# Screening of films that contain aluminium for a target value of surface energy

The aim is to identify which of 15 films that contain aluminium has a surface energy of 1.08 J/m², within 0.03 J/m². The surface energy is calculated for one candidate at a time with EAM in LAMMPS 22 Jul 2025.

The mean nearest-neighbour distance of each candidate is known from earlier calculations and is listed below.

| candidate | crystal structure | film | mean nearest-neighbour distance (Å) |
|---|---|---|---|
| Al2Cu(100) | C2/m | 11.9 Å | 2.6193 |
| Al3Cu2(101) | I4/mmm | 5.4 Å | 2.5230 |
| AlCu8(110) | I4/mmm | 10.8 Å | 2.5471 |
| AlCoAgPt(110) | F-43m | 4.3 Å | 2.5994 |
| Al4Ni(10-11) | R-3m | 9.8 Å | 2.6414 |
| Al3Ni2(0001) | P-3m1 | 4.9 Å | 2.4441 |
| AlCoAg(11-20) | P3m1 | 4.2 Å | 2.5721 |
| Al4NiCu2(11-20) | R3m | 5.5 Å | 2.5665 |
| TiAl(100) | P4/nmm | 9.8 Å | 2.7564 |
| Al2CoNi(001) | Cmcm | 6.1 Å | 2.4269 |
| AlCuAg2(11-20) | P3m1 | 8.5 Å | 2.6630 |
| Al5Ni2(11-20) | R-3m | 5.7 Å | 2.5100 |
| AlNi(110) | CsCl type | 8.1 Å | 2.4437 |
| Al3Ag(001) | C2/m | 9.9 Å | 2.7584 |
| Al2CuAg2(010) | Immm | 3.9 Å | 2.7233 |

Among films that contain aluminium, a larger mean nearest-neighbour distance has mostly been found together with a lower surface energy in earlier results, and the search is guided accordingly.

Starting with AlCuAg2(11-20), a value of 1.20 J/m² was obtained. Since the value was above the target, TiAl(100) was tried next, with a larger mean nearest-neighbour distance of 2.7564 Å. The result was 1.37 J/m². Against the expected trend, TiAl(100) moved the value further from the target. Factors other than the mean nearest-neighbour distance therefore play a part, and the search goes on. To bring the value down, the search moved to a larger mean nearest-neighbour distance: Al3Ag(001), with 2.7584 Å, gave 1.08 J/m². The result lies within the tolerance, and the crystal is taken as the one that was looked for.